# Searching crystals with the Heusler structure for a wanted maximum instantaneous d-shell moment

Goal: find a crystal among 12 crystals with the Heusler structure with a maximum instantaneous d-shell moment of 3.431 μB ± 0.080 μB. Each candidate gets its own PBEsol+DMFT run in w2dynamics 1.1.5 on the bands of Quantum ESPRESSO 7.5. Structures: relaxed earlier with r2SCAN, then used as they were. The calculations assume a paramagnet at 600 K. Earlier calculations give the maximum lasting d-shell moment of every candidate, listed below.

| candidate | max. lasting moment of a d shell (μB) |
|---|---|
| TiCo2Ge | 0.491 |
| TaAlCo2 | 0.495 |
| LiNi2Ge | 0.091 |
| GaFeCo2 | 2.602 |
| TiTaW2 | 0.141 |
| MnAlRu2 | 2.788 |
| MnAlCo2 | 3.237 |
| InFeCo2 | 2.652 |
| MnGaRu2 | 2.838 |
| AlFeCo2 | 2.548 |
| Al2NiRh | 0.097 |
| TiTaRu2 | 0.113 |

For crystals with the Heusler structure, previous results show the maximum instantaneous d-shell moment is mostly larger where the maximum lasting d-shell moment is larger. We use this to pick the next candidate. The first run is for TiTaW2: 1.585 μB. The result is below the target, so the next candidate should have a larger maximum lasting d-shell moment. MnGaRu2 has 2.838 μB and comes out at 3.164 μB. Too low. Going to a larger maximum lasting d-shell moment, I picked MnAlCo2 (3.237 μB), which gives 3.460 μB. This crystal fits the target of 3.431 μB. The search ends here.